Which of 11 films that contain aluminium has an ionisation energy of 5.972 eV, to within 0.080 eV? The ionisation energy is obtained candidate by candidate from HSE03 calculations in VASP. The crystal structures were relaxed beforehand with r2SCAN. Values of band gap for the candidates, obtained in earlier calculations, are collected in the table below.

| candidate | crystal structure | film | band gap (eV) |
|---|---|---|---|
| Sc4AlN5(010) | Immm | 4.4 Å | 1.685 |
| Al2InSb3(010) | Imm2 | 6.7 Å | 0.379 |
| Al2Ga3As5(100) | I-4m2 | 4.0 Å | 2.265 |
| AlGaPN(11-20) | P3m1 | 5.2 Å | 1.827 |
| Sc3AlN4(010) | C2/m | 4.6 Å | 1.125 |
| AlSiP3(001) | Pnma | 12.1 Å | 0.829 |
| Al2In3As5(11-20) | R3m | 8.4 Å | 1.642 |
| AlP(110) | zinc blende | 13.5 Å | 1.610 |
| AlGa2B3N6(010) | Cm | 4.3 Å | 1.655 |
| Al3GaInP5(11-20) | R3m | 3.9 Å | 2.693 |
| AlGaIn3P5(11-20) | R3m | 4.0 Å | 2.470 |

For films that contain aluminium, previous results show a higher ionisation energy in most cases where the band gap is larger. This relation directs the search. Calculated first, Al2InSb3(010) has an ionisation energy of 5.073 eV. As the result falls short of the target, the next candidate has a larger band gap. This is Sc3AlN4(010), at 1.125 eV, which gives 3.909 eV. The result for Sc3AlN4(010) moved away from the target, contrary to the rule of thumb, so the band gap does not determine the outcome alone. The search continues. As the result falls short of the target, the next candidate has a larger band gap. This is Al3GaInP5(11-20), at 2.693 eV, which gives 6.218 eV. Following a straight line through the two most recent results leads to a band gap near 2.526 eV. The next candidate is therefore AlGaIn3P5(11-20), at 2.470 eV, giving 5.934 eV. This crystal is therefore the one sought, and the search ends.